## Biaxial strain in the (0001) plane required for a target band gap of Sc2AlGaO6 (R3)

Calculations with HSE06 in VASP determine the biaxial strain in the (0001) plane at which the band gap of Sc2AlGaO6 (R3) comes to 5.313 eV, within 0.040 eV. Geometries come from a prior relaxation with PBE. Calculations are available only at 0, +1.2, +2.4 and +3.6 %.

The first run, at 0 %, gives 6.224 eV. The first run used an extreme setting and gave a value that is too high, which leaves settings on one side only. The next is +1.2 %, giving 5.929 eV. A straight line through the last two runs reaches the target at about +3.7 %. The nearest available setting, +3.6 %, gives 5.338 eV. With 5.338 eV at +3.6 %, the target is reached after three runs.